The question here is which pressure gives Sb4Te3S3 (C2/m) a lattice parameter a of 19.655 Å, within 0.030 Å. It is answered by a series of PET-OMat-S+D3(BJ) calculations in UPET 0.3.1. Calculations are available only at the settings 0, 1, 2 and 3 GPa.

The search begins at 0 GPa, where the result is 20.111 Å. It is established that pressure usually shortens the lattice parameters. Since the value so far is too high, the search moved to 2 GPa, where the calculation gave 19.672 Å. That result is within the tolerance, and the search is complete after two runs.